For GaInSbN (P3m1), I look for the biaxial strain in the (0001) plane at which the volume per atom comes to 21.41 Å³, within 0.04 Å³, using PBEsol in VASP. Keep in mind that the setup allows -3, -2, -1 and 0 % and nothing else.

I start at -3 % and get 20.71 Å³. At this point the result is too low, and stretching a crystal usually gives it more volume. That points to -2 %, and the run there gives 20.93 Å³.

From the last two runs, a linear estimate gives about +0.2 %. The nearest available setting is 0 %, and there I get 21.42 Å³. This meets the target 21.41 Å³ within the tolerance, so no further runs are needed.